For Al2PN (P3m1), the biaxial strain in the (0001) plane that gives a density of 2.61 g/cm³, within 0.01 g/cm³, is sought with PET-OMat-S calculations in UPET 0.3.1. Runs can be made at -2.4, -1.2, 0, +1.2 and +2.4 % and at no other settings.

Starting at 0 % gives 2.69 g/cm³. The current value is too high. As stretching a crystal usually lowers its density, the search steps to +2.4 % and obtains 2.61 g/cm³. This is within tolerance of the target, 2.61 g/cm³, and the search ends after two runs.